Using SevenNet-l3i5 in SevenNet 0.13.0, the density is calculated for candidates from 15 crystals that contain zirconium in turn until one lies within 0.200 g/cm³ of 5.421 g/cm³.

Each candidate's mean atomic mass is known beforehand and is given in the table below.

| candidate | structure | mean atomic mass (u) |
|---|---|---|
| ZrHfN2 | P-6m2 | 74.4 |
| Zr4NbN5 | R-3m | 52.8 |
| Zr6BiSb | P-6m2 | 109.8 |
| ZrHfPb2O6 | R3m | 78.0 |
| ZrSiGe2O6 | Amm2 | 36.1 |
| BaSrZrHfO6 | F-43m | 59.1 |
| Sr2ZrHfO6 | Pmna | 54.1 |
| CaLi2ZrS4 | Pc | 34.2 |
| ZrTi2MoO8 | C222 | 34.2 |
| ZrIn2S2N2 | P-6m2 | 59.0 |
| ZrHfSiGe | Pmn2_1 | 92.6 |
| ZrSe2 | fluorite | 83.1 |
| ZrTiMn2O6 | R3 | 34.5 |
| ZrTaPb2O6 | P4/mmm | 78.3 |
| ZrTiN2 | P4/mmm | 41.8 |

The choice is guided by earlier results for crystals that contain zirconium: a higher density is mostly found where the mean atomic mass is higher.

For the first candidate, ZrHfSiGe, the density comes out as 8.488 g/cm³.

The result is too high, so the next candidate has a lower mean atomic mass: ZrIn2S2N2, at 59.0 u. It gives 5.426 g/cm³.

With this result the target of 5.421 g/cm³ is met, and the search stops after two runs.